It is asked which of 12 crystals of three elements has a maximum zone-centre phonon frequency without LO shift of 382.71 cm⁻¹, within 20.00 cm⁻¹. The maximum zone-centre phonon frequency without LO shift is calculated with PET-OMat-S in UPET 0.3.1 for one candidate at a time.

The volume per atom of each candidate is known from earlier calculations and is listed in the table below.

```json
[
  {"candidate": "Al3In2As5", "structure": "R3m", "volume per atom (Å³)": 25.844},
  {"candidate": "Si4PbC5", "structure": "R3m", "volume per atom (Å³)": 11.923},
  {"candidate": "ReWO6", "structure": "P4/mmm", "volume per atom (Å³)": 14.015},
  {"candidate": "In3Ag5Au4", "structure": "P3m1", "volume per atom (Å³)": 18.992},
  {"candidate": "Si5Ge8Sn3", "structure": "Cm", "volume per atom (Å³)": 24.624},
  {"candidate": "HfGeN2", "structure": "P4/mmm", "volume per atom (Å³)": 11.905},
  {"candidate": "NbBC2", "structure": "P6_3mc", "volume per atom (Å³)": 10.622},
  {"candidate": "Ta2NbC3", "structure": "P-3m1", "volume per atom (Å³)": 11.300},
  {"candidate": "Fe3NiP", "structure": "Pm-3m", "volume per atom (Å³)": 14.079},
  {"candidate": "Al5Ni2Cu3", "structure": "Cm", "volume per atom (Å³)": 13.485},
  {"candidate": "AuSbO2", "structure": "R-3m", "volume per atom (Å³)": 17.747},
  {"candidate": "CoW3Si8", "structure": "Immm", "volume per atom (Å³)": 13.390}
]
```

Among crystals of three elements, earlier results indicate that the maximum zone-centre phonon frequency without LO shift is mostly lower where the volume per atom is larger. The candidates are selected with this in mind.

For the first candidate, In3Ag5Au4, the calculation gives 134.93 cm⁻¹. Since the value falls short of the target, a candidate with a smaller volume per atom is chosen, namely Al5Ni2Cu3 (13.485 Å³). The calculation yields 379.15 cm⁻¹. This crystal is therefore the one that was sought, and the search ends.